The target is a Debye temperature of 193 K for PbSe (rock salt), with a tolerance of 1 K. The setting to be varied is the share of Se replaced by Te. All runs use PBEsol in Quantum ESPRESSO. Runs are possible at 0, 25, 50, 75 and 100 %, and at no other setting.

The search starts at 0 %, which gives 204 K. The value from the first run is too high. That run used the outermost setting, so nothing lies further in that direction. We therefore turn to 50 %, and obtain 193 K. The target of 193 K is thus met. The search required two runs.